Locating the pressure that yields a desired isotopically pure lattice thermal conductivity at 300 K for BN (zinc blende)

Using Quantum ESPRESSO with PBEsol, we search for the pressure that brings the isotopically pure lattice thermal conductivity at 300 K of BN (zinc blende) to 2058 W/(m K) within 20 W/(m K). Calculations are available only at 0, 4, 8, 12 and 16 GPa.

A first calculation at 4 GPa returns 1918 W/(m K). Too low, but a single point leaves the direction open, so a second run follows at 8 GPa. It yields 2007 W/(m K). Linear estimation from the two latest runs gives about 10.3 GPa. The nearest available setting is 12 GPa, which returns 2092 W/(m K). Neither 8 GPa nor 12 GPa, which are neighbours in the set of available settings, reaches the target of 2058 W/(m K) within the tolerance, although their results lie on opposite sides of it. 12 GPa gives the closest value, 2092 W/(m K). A linear estimate places the target at roughly 10.4 GPa.